I search for the biaxial strain in the (001) plane that gives Ga3InO6 (Cm) a volume per atom of 12.36 Å³, within 0.04 Å³. The runs use SevenNet-0 in SevenNet. I can run the calculations at 0, +1.5, +3 and +4.5 % and at no other settings.

At 0 %, the first run comes out at 11.89 Å³. The value so far is too low. Since stretching a crystal usually gives it more volume, I move to +3 %, which gives 12.38 Å³. That result is close enough to 12.36 Å³, and the search ends after two runs. Interpolating between the runs, exactly 12.36 Å³ would come at about +2.88 %.